At which biaxial strain in its plane does the band gap of WS2 (single layer) come to 2.654 eV, within 0.020 eV? I settle this with GLLB-SC calculations in GPAW. Before these calculations, I had relaxed the crystal structures with PBEsol. The protocol allows runs at -1, -0.5, 0, +0.5 and +1 % and at no other settings.

At 0 %, the first calculation yields 2.601 eV.

The value is below the target, and one run does not show the direction. A second run at +0.5 % gives 2.504 eV.

From a straight line through the last two results, I expect the target near -0.27 %. At -0.5 %, the nearest setting I can use, the result is 2.699 eV.

No available setting meets the tolerance. The target of 2.654 eV lies between the results for -0.5 % and 0 %, which are neighbouring settings, but neither result is close enough. The closer of the two is -0.5 %, at 2.699 eV. A straight line between the two results reaches 2.654 eV at about -0.27 %.

Below, the runs described in this protocol are given in the order in which I made them.

| strain (%) | band gap (eV) |
|---|---|
| 0 | 2.601 |
| 0.5 | 2.504 |
| -0.5 | 2.699 |